Take Na2Zn2O3 (P2_1/c). Which biaxial strain in the (100) plane gives it a volume per atom of 12.37 Å³, to within 0.03 Å³? We'll find out by running r2SCAN in VASP. Runs are possible at -3.6, -2.4, -1.2 and 0 %. That's the full list.

Let's begin at 0 %. We get 12.72 Å³. Our value is too high. Because stretching a crystal usually gives it more volume, the next step is -2.4 %. It gives 12.39 Å³. That is inside the tolerance. We end the search after two runs.